Which of 10 crystals of space group Pmm2 has a density of 4.5 g/cm³, within 0.3 g/cm³? The density is calculated with PET-OMat-S in UPET, one candidate at a time.

For all candidates the mean atomic mass is known in advance:

| candidate | mean atomic mass (u) |
|---|---|
| RhRu3 | 102 |
| TaNbMo2P4 | 74 |
| AlIn3As2P2 | 73 |
| Co2NiCuPt2 | 105 |
| VWN2 | 66 |
| Zr2TiNbSi4 | 54 |
| YScAl2N4 | 30 |
| AlGaIn2SbAs3 | 84 |
| Ti2Ni3PdSi2 | 54 |
| Cu4AuPd3 | 96 |

Earlier results for crystals of space group Pmm2 show that those with a higher mean atomic mass mostly have a higher density. This guides the choice of candidates.

1. The calculation for Co2NiCuPt2, the first candidate, gives a density of 13.7 g/cm³.
2. Since the value exceeds the target, we turn to a crystal with a lower mean atomic mass, Zr2TiNbSi4 (54 u). Its result is 5.4 g/cm³.
3. The last value is too high. Choosing a lower mean atomic mass leads to YScAl2N4, with a mean atomic mass of 30 u, which gives 4.6 g/cm³.

Its result lies within the tolerance, so this is the crystal that was looked for.